Finding the strain along [010] under uniaxial stress that gives GeSnO4 (Cmmm) the wanted density

For GeSnO4 (Cmmm), we search for the strain along [010] under uniaxial stress that gives a density of 6.984 g/cm³ within 0.020 g/cm³, calculating each setting with LDA in CP2K. Keep in mind that calculations are available only at -3, -1.5, 0, +1.5 and +3 %, so the answer has to be one of these settings.

The calculation at 0 % comes out at 6.813 g/cm³. So far the result is too low. Recall that stretching a crystal usually lowers its density. Following that, we try -1.5 % next and obtain 6.899 g/cm³.

Drawing a straight line through the last two results, we expect the target at about -3.0 %. The nearest setting we can use is -3 %, and it gives 6.983 g/cm³. The target is met within the tolerance, and the search is complete.